This section describes a search among 12 crystals that contain tellurium for a shear modulus of 44.97 GPa (tolerance 2.00 GPa). Candidates were calculated sequentially with PET-OMat-S in UPET 0.3.1. For reference, the values of volume per atom obtained in earlier calculations are summarised below for all candidates.

\begin{tabular}{lr}
\hline
candidate & volume per atom (Å³) \\
\hline
Sc2Ni2SnTe (R3m) & 19.22 \\
Cd3TeSeS (Cm) & 30.56 \\
Ir3TeSe5 (Cm) & 20.88 \\
FeNi2TeO6 (R3) & 11.02 \\
Sn4Te3S (Pm-3m) & 31.04 \\
Ti5Te2Se2 (C2/m) & 19.98 \\
CdCuAgSiTe4 (I-4) & 30.46 \\
Hg4Te2SeS (C2/m) & 26.15 \\
Cd2Hg2TeS3 (P3m1) & 28.94 \\
TaCu2AgTe2S2 (P2) & 25.96 \\
Hg4TeSeS2 (Amm2) & 30.35 \\
Cu4GeTe5 (R-3m) & 21.62 \\
\hline
\end{tabular}

The choice of the next candidate draws on earlier results for crystals that contain tellurium, in which a larger volume per atom was mostly accompanied by a lower shear modulus. We began with Cu4GeTe5, obtaining a shear modulus of 23.75 GPa. The result is under the target, so we moved to FeNi2TeO6, a crystal with a smaller volume per atom (11.02 Å³). Its value is 72.42 GPa. The last two results, connected by a straight line, point to a volume per atom of around 17.00 Å³. Of those remaining, Sc2Ni2SnTe lies nearest at 19.22 Å³ and yields 59.41 GPa. As the result exceeds the target, we turned to Ir3TeSe5, whose volume per atom is larger (20.88 Å³). The calculated value is 44.92 GPa. At 44.92 GPa, Ir3TeSe5 fulfils the target of 44.97 GPa, and the search ends after four runs.